# A crystal with the wanted linear thermal expansion coefficient at 300 K among crystals with the Heusler structure

Goal: find a crystal among 10 crystals with the Heusler structure with a linear thermal expansion coefficient at 300 K of 12.2 ×10⁻⁶/K ± 0.4 ×10⁻⁶/K. Each candidate gets its own PBEsol run in Quantum ESPRESSO. We already have the bulk modulus for all candidates from earlier calculations:

```
candidate  bulk modulus (GPa)
Al2NiMo                 167.8
Li2MgPb                  32.3
YAg2Sn                   89.3
HfGaNi2                 179.0
TiNbMo2                 207.2
CuRh2Sn                 206.4
TiTaMo2                 215.3
TiInAg2                 120.3
MgNi2Sn                 129.6
HfAlPd2                 174.6
```

Among crystals with the Heusler structure, a higher bulk modulus has mostly gone with a smaller linear thermal expansion coefficient at 300 K in earlier results, so the search uses that as a guide.

The first run is for CuRh2Sn: 9.7 ×10⁻⁶/K.

Too low. Going to a lower bulk modulus, I picked HfGaNi2 (179.0 GPa), which gives 12.0 ×10⁻⁶/K.

That is the one. Finished after two runs.